For GeSb2Te4 (Cm), we need the share of Sb replaced by Bi at which its band gap comes to 0.477 eV within 0.010 eV. We find it with HSE06 runs in VASP. Before these calculations, the crystal structures were relaxed with rev-vdW-DF2. The available settings are 0, 25, 50, 75 and 100 %, and runs are limited to these.

A first run at 100 % returns 0.598 eV. Because the first run already sat at one end of the range and came out too high, the search can only move to one side. With 75 %, the result is 0.558 eV. Linearly, the last two runs point to about 24 %. Running at 25 %, the nearest available, yields 0.443 eV. The linear estimate from the last two runs is about 40 %. At 50 %, the nearest setting available, the result is 0.473 eV. That is close enough to the target of 0.477 eV, and the search stops here.